### A search over the share of Ba replaced by Sr for a given formation energy of Ba2In2O5 (Ima2)

Task: find the share of Ba replaced by Sr that gave Ba2In2O5 (Ima2) a formation energy of −2.0526 eV/atom, to within 0.0030 eV/atom. The calculations were done with PBE in Quantum ESPRESSO 7.5. Calculations were limited to the settings 0, 25, 50, 75 and 100 %.

We began at 75 % and obtained −2.0899 eV/atom.

As the first value was too low and its trend unknown, a second run was made at 100 %, which gave −2.1051 eV/atom.

From the last two runs, a linear estimate put the target at about 14 %. The nearest setting we could use was 25 %. It gave −2.0627 eV/atom.

Treating the last two results as lying on a straight line gave an estimate of about 7 %, so the next run was made at 0 %, yielding −2.0507 eV/atom.

The value was within the tolerance of the target, which ended the search.